The question is at which biaxial strain in the (11-20) plane the volume per atom of Si3Ge5Sn2 (R3m) reaches 24.722 Å³, within 0.040 Å³. We answer it with PBE calculations in VASP 6.6.1. Keep in mind that calculations are possible at -2.25, -1.5, -0.75 and 0 % and at no other settings.

We begin with 0 %, which yields 24.989 Å³. Known from physics: stretching a crystal usually gives it more volume. With the current value too high, the search moves to −0.75 % and obtains 24.715 Å³. That is close enough to the target, and no further run is needed.